## What share of Se replaced by Te brings Ge2SeS (Pmc2_1) to the wanted density

Problem: find the share of Se replaced by Te for which the density of Ge2SeS (Pmc2_1) is 4.884 g/cm³, within 0.020 g/cm³. Method: calculations with rev-vdW-DF2, carried out in VASP. Calculations can only be carried out at the following settings: 0, 25, 50, 75 and 100 %.

We start at 0 %. The result is 4.806 g/cm³. Next comes 50 %, which gives 4.949 g/cm³. It is chosen because the first run, made at the extreme setting, gave a value that was too low, so only settings on the opposite side are left to try. From a straight line through the two latest points, the target should be near 27 %. At 25 %, the nearest possible setting, we get 4.877 g/cm³. The search is therefore complete after three runs, with the result within the tolerance.